Target: a density of 5.728 g/cm³, within 0.070 g/cm³, among 10 crystals of space group P2/m that contain antimony. Method: r2SCAN in VASP, one candidate per run. The mean atomic mass of each candidate is already known and is listed below.

| candidate | mean atomic mass (u) |
|---|---|
| Y4Sb2AsP | 88.1 |
| Ti4Sb2AsP | 67.6 |
| In3SbAs2 | 102.7 |
| Y2Sc2AlInSb6 | 95.0 |
| GeSnSb4Te8 | 121.4 |
| Lu4Sb2AsP | 131.2 |
| Ga3SbP2 | 65.5 |
| Ga3SbAs2 | 80.1 |
| Al3SbAs2 | 58.8 |
| ScAg2SbS4 | 63.8 |

A guide for the search comes from earlier results for crystals of space group P2/m that contain antimony. Within this group, a higher mean atomic mass mostly goes with a higher density. Starting with Al3SbAs2, the calculated density is 4.872 g/cm³. The result lies below the target, which points to a higher mean atomic mass. The next candidate is Ga3SbAs2, with 80.1 u, and it gives 6.479 g/cm³. Joining the last two results by a straight line gives a mean atomic mass of roughly 70.1 u for the target. The nearest candidate left is Ti4Sb2AsP (67.6 u), and it gives 5.948 g/cm³. The straight line through the two latest results reaches the target at a mean atomic mass near 62.4 u, so ScAg2SbS4, at 63.8 u the nearest remaining choice, is calculated next. It gives 5.215 g/cm³. Since the value is too low, the next crystal should have a higher mean atomic mass. The choice is Ga3SbP2, at 65.5 u, and it yields 5.684 g/cm³. The deviation is within the tolerance. The crystal sought has therefore been found after five runs.